A target minimum direct gap among crystals of space group P3m1

Calculations with LDA+SOC in GPAW are used to find which of 10 crystals of space group P3m1 reaches a minimum direct gap of 2.422 eV, within 0.080 eV. We go through the candidates one by one. Before these calculations, each structure had been relaxed with PBE.

We start from what is known. The following table lists the mean atomic mass of each candidate.

```
candidate,mean atomic mass (u)
MgCdSe2,73.66
ScGaN2,35.67
ScAlN2,24.99
Ga3As2P,65.00
Mg2SeS,39.91
ScInN2,46.95
Zn2SeS,60.45
MgCdS2,50.21
Cd2SeS,83.96
ScBN2,20.95
```

Among crystals of space group P3m1, a higher mean atomic mass has mostly gone with a smaller minimum direct gap in earlier results. This helps us decide which candidate to try. We begin with ScAlN2. Its minimum direct gap comes out as 3.058 eV. The value is above the target. We therefore choose Mg2SeS, which has a higher mean atomic mass of 39.91 u, and obtain 2.374 eV. This crystal meets the target of 2.422 eV. The search took two runs.